**Choosing from crystals of three elements on the basis of Young's modulus**

Candidates are drawn from 9 crystals of three elements, and for each in turn the Young's modulus is calculated with SevenNet-0 in SevenNet. The aim is a value of 160.16 GPa, within 3.00 GPa. Values of the volume per atom from earlier calculations are given for each candidate in the table below.

```
candidate  structure  volume per atom (Å³)
Si3Sn6Pb          Cm                31.809
Pb6SeS5         P2/m                27.607
Ta2NbAl9        C2/m                16.019
Ba2TeO5         C2/c                16.655
Zr2InC      P6_3/mmc                18.580
ScInO3           R3c                12.636
Zn4TeSe3       P-43m                25.081
Al5Co3Ru2      P-6m2                14.095
Na4TaO4         I4/m                15.764
```

Within crystals of three elements, earlier work shows that a lower Young's modulus is mostly found together with a larger volume per atom, and candidates are chosen accordingly.

The search begins with Ba2TeO5, which gives 81.06 GPa. The result falls short of the target. The next candidate is therefore ScInO3, whose volume per atom is smaller at 12.636 Å³, and it yields 159.89 GPa. This crystal meets the target within the tolerance and is the one sought, found after two runs.